For Ge2SeS (single layer), we search for the biaxial strain in its plane that brings the band gap to 1.118 eV within 0.008 eV. Each run is a PBEsol calculation in GPAW. The choice is limited to 0, +0.5, +1 and +1.5 %. Runs at other settings are not possible.

We start at 0 % and obtain 0.991 eV. Because the first run already sat at the end of the range and came out too low, every remaining setting lies on one side of it. We therefore continued with +1 % and obtained 1.119 eV. This is within the tolerance, so the search ends here. For reference, interpolating between runs gives about +0.992 % as the setting for exactly 1.118 eV.